# Finding the biaxial strain in the (001) plane that sets the mean nearest-neighbour distance of In2SiGeO7 (Cm)

We ask at which biaxial strain in the (001) plane the mean nearest-neighbour distance of In2SiGeO7 (Cm) reaches 1.7767 Å, within 0.0005 Å. SevenNet-l3i5 calculations in SevenNet answer this. Calculations are available only at 0, +1.2, +2.4 and +3.6 %.

Run one uses +2.4 % and gives 1.7798 Å.

The value so far is too high. Since stretching a crystal usually moves its atoms apart, the next run uses 0 %. It gives 1.7738 Å.

A linear estimate from the last two runs gives about +1.2 %. We run at +1.2 %, the closest setting, and obtain 1.7766 Å.

This is within the tolerance of the target, so the search stops.